Using GPAW and PBEsol, we sought the pressure at which the density of Nb2S5 (I4/mmm) comes to 2.65 g/cm³, with a tolerance of 0.05 g/cm³. The possible settings are 0, 2, 4 and 6 GPa, and no others.

At 6 GPa, the starting value is 3.38 g/cm³. The current value is too high. Pressure raises the density, so 4 GPa is the next choice, and it gives 2.66 g/cm³. The target, 2.65 g/cm³, is met within tolerance, and the search ends.